Aim: among 11 crystals that contain gallium, find one with a band gap of 0.668 eV (tolerance 0.040 eV). Each candidate is calculated in turn with rVV10, using Quantum ESPRESSO. The candidates and their mean nearest-neighbour distances, known from earlier runs:

```
candidate   structure  mean nearest-neighbour distance (Å)
Ta2GaC       P6_3/mmc                                 2.36
Ga2Ge2Te5       P-3m1                                 2.88
GaN             P-6m2                                 1.87
GaP              R-3m                                 2.32
GaMo2C       P6_3/mmc                                 2.30
AlGa2N3          P3m1                                 1.94
AlGa2As3         P3m1                                 2.50
GaRu        CsCl type                                 2.64
AlGa2N3          Fmm2                                 1.84
AlGa4InN6        Cmm2                                 1.97
ScGaGe2Te5       P3m1                                 2.87
```

Earlier results for crystals that contain gallium show that those with a larger mean nearest-neighbour distance mostly have a smaller band gap. Used this to choose the next candidate.

1. The first crystal calculated is AlGa2N3 (Fmm2), giving 0.939 eV.
2. Too high, so next a crystal with a larger mean nearest-neighbour distance: AlGa4InN6 (mean nearest-neighbour distance 1.97 Å), which gives 0.647 eV.

This is the crystal sought (target 0.668 eV). Search stopped after two runs.